## Which of the crystals of two elements meets the band gap requirement

Goal: pick, from 13 crystals of two elements, a crystal with a band gap of 3.487 eV within 0.200 eV. The band gap comes from HSE03 runs in VASP 6.6.1, one candidate at a time. Before these runs, LDA relaxes each crystal structure. We have the mean atomic mass for all candidates in advance, as listed here.

```json
[
  {"candidate": "HgS", "structure": "wurtzite", "mean atomic mass (u)": 116.3},
  {"candidate": "GeO2", "structure": "P6_222", "mean atomic mass (u)": 34.9},
  {"candidate": "In2O", "structure": "Pn-3m", "mean atomic mass (u)": 81.9},
  {"candidate": "SiGe9", "structure": "Cm", "mean atomic mass (u)": 68.2},
  {"candidate": "GeSe", "structure": "rock salt", "mean atomic mass (u)": 75.8},
  {"candidate": "TiO2", "structure": "C2/m", "mean atomic mass (u)": 26.6},
  {"candidate": "Ge9Sn", "structure": "Cm", "mean atomic mass (u)": 77.2},
  {"candidate": "MnTe2", "structure": "Pa-3", "mean atomic mass (u)": 103.4},
  {"candidate": "La2S3", "structure": "Pnma", "mean atomic mass (u)": 74.8},
  {"candidate": "TaAs", "structure": "I4_1md", "mean atomic mass (u)": 127.9},
  {"candidate": "CeO2", "structure": "fluorite", "mean atomic mass (u)": 57.4},
  {"candidate": "ZrO2", "structure": "I4_1/amd", "mean atomic mass (u)": 41.1},
  {"candidate": "LiF", "structure": "rock salt", "mean atomic mass (u)": 13.0}
]
```

Earlier results show a trend within crystals of two elements. A higher mean atomic mass mostly comes with a smaller band gap, which points to the next candidate.

The search begins with LiF. Its band gap comes out at 11.950 eV. To bring the value down, we pick a crystal with a higher mean atomic mass, In2O at 81.9 u. It gives 0.000 eV. The linear estimate from the last two results points to a mean atomic mass near 61.8 u. We take CeO2 (57.4 u), the nearest of those left, and get 3.415 eV. That value meets the target, which identifies this crystal and ends the search.